## Reaching a target longitudinal speed of sound for Cd4TeSeS2 (Pm) by varying the share of Cd replaced by Mg

To find the share of Cd replaced by Mg for which the longitudinal speed of sound of Cd4TeSeS2 (Pm) equals 4.9 km/s within 0.1 km/s, we run a series of PET-MAD-S 1.6+D3(BJ) calculations in UPET 0.3.1. The choice is restricted to the settings 12.5, 50, 87.5 and 100 %, since runs are possible at these values only.

Our first run is at 50 % and gives 4.1 km/s.

This is too low, and a single run does not show which way to go, so a second run follows at 100 %. It gives 4.9 km/s.

This meets the tolerance, and the search ends here, having taken two runs in total.